The task: find the pressure that gives Al3Ga5As8 (Cm) a minimum direct gap of 2.352 eV, within 0.020 eV. We use PBE0@PBE in GPAW 26.7.0. A relaxation with r2SCAN precedes these calculations and supplies the structures. The available runs use 0, 2, 4 and 8 GPa, and nothing lies in between.

We start at 0 GPa and obtain 2.216 eV.

The search starts at the end of the available range, but the value there is too low. As a result, every remaining candidate lies on one side, and 2 GPa comes next. It yields 2.357 eV.

The search ends here, since the result matches 2.352 eV within the tolerance.